At which share of Na replaced by Ag does NaLiS (half-Heusler) attain a mean nearest-neighbour distance of 2.6867 Å, to within 0.0040 Å? This was determined from PBE calculations performed with VASP 6.6.1. Calculations are available only at the following settings: 0, 25, 50, 75 and 100 %.

An initial calculation at 100 % yields 2.6015 Å.
The first run used the extreme setting and returned a value that was too low. This left settings on a single side of it, of which 50 % was tried next. The result was 2.6328 Å.
The direction was correct but the step too small, and a further run at 25 % yields 2.6528 Å.
Continuing in the same direction, the calculation at 0 % gives 2.6878 Å.
This agrees with the target of 2.6867 Å within the tolerance, and the search ends after four runs.
The exact target of 2.6867 Å corresponds, by interpolation between the runs, to about 0.8 %.